**Setting the mean nearest-neighbour distance of AlGaNi2 (P4/mmm) by biaxial strain in the (110) plane**

Calculations with PET-MAD-S 1.6 in UPET 0.3.1 determine at which biaxial strain in the (110) plane the mean nearest-neighbour distance of AlGaNi2 (P4/mmm) reaches 2.4809 Å, to within 0.0009 Å. Calculations are available only at -2, -1, 0, +1 and +2 %.

At +2 %, the first run yields 2.4960 Å. So far the result is too high. Because stretching a crystal usually moves its atoms apart, the search moves to +1 %. The result there is 2.4896 Å.

The linear estimate from the last two runs is about -0.4 %. The closest setting available is 0 %, which gives 2.4853 Å. A straight line through the last two runs reaches the target at about -1.0 %. The nearest available setting, -1 %, gives 2.4812 Å. This is within the tolerance, so the search ends.